Finding a target effective hole mass among crystals of four elements

I am searching 13 crystals of four elements for an effective hole mass of 1.14 mₑ, within 0.06 mₑ, calculating one candidate at a time with r2SCAN+rVV10 in the unnamed code. Before these runs, the structures were relaxed with PBE. I collected the band gap of the candidates from earlier calculations:

| candidate | structure | band gap (eV) |
|---|---|---|
| Zn4Cd3HgSe8 | R3m | 0.8 |
| LuScTa2O8 | C2 | 4.3 |
| ZnSnBi2O6 | Cm | 2.2 |
| SrAg4SnO4 | C2 | 1.9 |
| ZrTi2Pb3O9 | Cmm2 | 2.6 |
| Au2BiSbS4 | Cc | 1.5 |
| LaLuAl2O6 | I-42m | 4.3 |
| SrCdAg4O4 | C2 | 0.8 |
| Al2Ga3In3N8 | Cm | 1.1 |
| Zn4CdHg3Se8 | R3m | 0.3 |
| BaSrAg4O4 | C2 | 1.8 |
| ZrTiN2O | Cc | 2.0 |
| Ga3In3B2N8 | Cm | 0.4 |

Among crystals of four elements, a larger band gap has mostly gone with a larger effective hole mass in earlier results, so I let that guide the choice.

1. First run: LuScTa2O8, with an effective hole mass of 2.14 mₑ.
2. The result is above the target, so I picked ZnSnBi2O6, with a smaller band gap of 2.2 eV. Result: 1.14 mₑ.

Good enough: this crystal meets the target, and it took two runs.